## Pressure and the lattice parameter a of NaF (rock salt)

This section asks one question. What pressure gives NaF (rock salt) a lattice parameter a of 4.48 Å, within 0.01 Å? Runs with r2SCAN in VASP 6.6.1 settle it. We can compute results at 0, 2, 4 and 8 GPa, and at no other setting.

At 0 GPa, the first run yields 4.58 Å.

A value that is too high calls for a change of setting. Since pressure usually shortens the lattice parameters, the change went toward 2 GPa. This gave 4.53 Å.

Drawing a straight line through the last two results gives about 4.0 GPa. The run at 4 GPa, the nearest setting, yields 4.48 Å.

The value falls within the tolerance. The search took three runs in all.